Target: a band gap of 0.886 eV, within 0.090 eV. Candidates: 12 crystals that contain magnesium. Method: LDA in GPAW 26.7.0, one candidate per run. The structures come from an earlier relaxation with PBEsol. We already know the mean atomic mass of all candidates. The table shows it.

```
candidate       structure  mean atomic mass (u)
MgZn2Cd3O6           P3m1                    49
Mg2Au3              P-3m1                   128
MgAs2O6              C2/m                    30
BaMgAsCl           P4/nmm                    68
Mg2Ag4Ge2Te5S3         P1                    85
Mg3ZnCd2Se6            Cm                    70
Mg2Zn3PbTe6          P3m1                   101
MgZnCd2Te4             Cm                   103
MgSnN2             Pna2_1                    43
Mg2ZrHf2TiO10          Cm                    44
MgZn2CdS4              Cm                    49
MgMnTeSe               Cm                    71
```

Earlier results for crystals that contain magnesium show that a higher mean atomic mass mostly goes with a smaller band gap. This guides the choice.

We start with Mg2Au3. It gives 0.000 eV. Since the value is too low, we try MgZnCd2Te4. Its mean atomic mass of 103 u is lower. The result is 0.901 eV. This is the crystal sought. In total, two runs were made.